We searched for the share of N replaced by C that gave Si3Ge2SnN8 (Pm) a lattice parameter a of 7.9312 Å, within 0.0090 Å. The calculations used PET-OMat-S in UPET. The answer had to come from runs at 0, 4.17, 6.25 and 12.5 %. Those were the only settings allowed.

We started at 6.25 %. The result was 8.0096 Å. That was too high. One run did not show which way to go, so we tried 0 %. It gave 7.9374 Å. That fell within the tolerance. No further run was needed.